This example shows how to search 10 crystals of space group I-4m2 that contain tin for a maximum zone-centre phonon frequency without LO shift of 216.6 cm⁻¹, to within 30.0 cm⁻¹, by calculating the maximum zone-centre phonon frequency without LO shift of one candidate at a time with PET-OMat-S in UPET 0.3.1.

Earlier calculations provide the following values of the bulk modulus for the candidates.

```
candidate   bulk modulus (GPa)
Hf2SiSnO8               197.02
Si2SnC3                 173.99
CaCoNiSn2                66.35
Si4SnC5                 185.77
GeSn3C2                  77.06
Ge3SnPb2                 40.33
Si4Ge5Sn                 64.88
Ge2SnPb2C                49.43
Si6SnC7                 191.66
Si4Ge2SnC3              113.82
```

We can use earlier results for crystals of space group I-4m2 that contain tin here: those with a higher bulk modulus mostly have a higher maximum zone-centre phonon frequency without LO shift, so this guides the choice.

First, GeSn3C2: the calculation gives 497.9 cm⁻¹.

That is too high, so we pick a crystal with a lower bulk modulus: Ge3SnPb2, whose bulk modulus is 40.33 GPa. It gives 198.6 cm⁻¹.

This lies within the tolerance, so we have found our crystal after two runs.